A target band gap among films that contain aluminium

A band gap of 3.3 eV, within 0.1 eV, is sought among 10 films that contain aluminium. Candidates are calculated one after another with PBE in VASP.

For each candidate, the mean nearest-neighbour distance was calculated earlier. These values appear below.

| candidate | crystal structure | film | mean nearest-neighbour distance (Å) |
|---|---|---|---|
| AlPd(110) | CsCl type | 8.7 Å | 2.603 |
| Al2Ga2SbAs3(11-20) | R3m | 4.2 Å | 2.457 |
| Al2O3(100) | C2/m | 5.8 Å | 1.799 |
| Al2CoCuRu2(100) | Cmmm | 6.2 Å | 2.508 |
| Al4GaSbAs4(11-20) | R3m | 8.3 Å | 2.486 |
| MgAl2(0001) | CdI2 type | 21.5 Å | 2.920 |
| NbAlO4(001) | C2/m | 12.4 Å | 1.874 |
| AlGa2InAs4(11-20) | R3m | 8.3 Å | 2.492 |
| Al5As2N3(100) | I-4m2 | 3.5 Å | 1.996 |
| ScAl2GaN4(110) | P4mm | 4.3 Å | 2.024 |

Earlier results for films that contain aluminium suggest a rule. A larger mean nearest-neighbour distance mostly comes with a smaller band gap. Candidates were chosen with this in mind.

Al2CoCuRu2(100) is calculated first. Its band gap comes out as 0.0 eV. This falls short of the target. Al2O3(100) is chosen next, since its mean nearest-neighbour distance of 1.799 Å is smaller. The result is 4.2 eV. From the last two results, a linear estimate gives a mean nearest-neighbour distance of about 1.951 Å. The next candidate is Al5As2N3(100), with 1.996 Å. It gives 0.2 eV. A straight line through the two latest results points to a mean nearest-neighbour distance near 1.843 Å. NbAlO4(001) has a mean nearest-neighbour distance of 1.874 Å, the closest among those left. The result is 3.3 eV. The crystal meets the condition. The search took four runs.